For MnFeCo2Ni4 (Pmm2), the biaxial strain in the (001) plane giving a volume per atom of 11.111 Å³ (within 0.020 Å³) is determined by a series of MEAM runs in LAMMPS 22 Jul 2025. No settings other than -4.5, -3, -1.5 and 0 % were considered in the runs.

At 0 %, the first run yields 11.274 Å³. The result is too high, and stretching a crystal usually gives it more volume. The next setting is therefore -1.5 %, for which 11.124 Å³ is obtained. With this, the tolerance is satisfied. In total, two runs were made.